### Setting the volume per atom of WMoC2 (Pmm2) by varying the strain along [010] under uniaxial stress

The aim is the strain along [010] under uniaxial stress at which WMoC2 (Pmm2) has a volume per atom of 10.57 Å³, to within 0.01 Å³. Calculations use SevenNet-0 in SevenNet. Only the settings -1.6, -0.8, 0, +0.8 and +1.6 % are available for calculation, and no values in between can be run.

The search begins at 0 %, with a result of 10.55 Å³. It is known that stretching a crystal usually gives it more volume. Because the current value is too low, the next run used +1.6 % and obtained 10.61 Å³. A straight line through the last two runs reaches the target at about +0.53 %. The nearest available setting, +0.8 %, gives 10.58 Å³. That result is within the tolerance, and the search stops after three runs.